The aim is to find the biaxial strain in the (0001) plane that gives Mg2Zn4Se5S (P3m1) a density of 4.148 g/cm³, to within 0.007 g/cm³. Runs with PW91 in VASP settle the question. Runs are available only at the following settings: -0.8, 0, +0.8 and +1.6 %.

The first calculation is done at 0 % and comes out at 4.243 g/cm³.

Going to +1.6 % is the natural next step, because the value is too high and stretching a crystal usually lowers its density. The run at +1.6 % gives 4.153 g/cm³.

The run at +1.6 %, with 4.153 g/cm³, meets the target. The search needed two runs.